My aim was to find the thickness of a film with (101) faces for which the surface energy of TiO2 (I4_1/amd) comes to 0.568 J/m² with an accuracy of 0.006 J/m². I did this with HSE06 in VASP. I could only run the calculations at 3.5, 7, 10.5 and 14 Å.

The first calculation was at 7 Å, and the result was 0.514 J/m². Since the result was too low and a single run did not show the direction, I ran a second calculation at 14 Å, which gave 0.585 J/m². Because the target fell between the values at 7 Å and 14 Å, I picked 10.5 Å as a point in between, which gave 0.564 J/m². That is close enough to the target of 0.568 J/m², and the search ended after three runs.

I have collected every run in the following table, keeping the order in which they were done.

\begin{tabular}{lr}
\hline
thickness (Å) & surface energy (J/m²) \\
\hline
7 & 0.514 \\
14 & 0.585 \\
10.5 & 0.564 \\
\hline
\end{tabular}